# Choosing the biaxial strain in the (100) plane that gives Sb2Se3 (Pnma) a target mean nearest-neighbour distance

We want the biaxial strain in the (100) plane that brings the mean nearest-neighbour distance of Sb2Se3 (Pnma) to 2.682 Å, with a tolerance of 0.001 Å. To find it, we run calculations with PBE+D3(BJ) in VASP at several settings. Only the settings 0, +1.5, +3 and +4.5 % are open to us, so we work with these.

Our first try is at 0 %, and it comes out at 2.691 Å.

We began at one end of the range and got a value above the target. The search can only continue in one direction now. Trying +3 % gives 2.682 Å. The result falls within the tolerance, so the search is finished after two runs.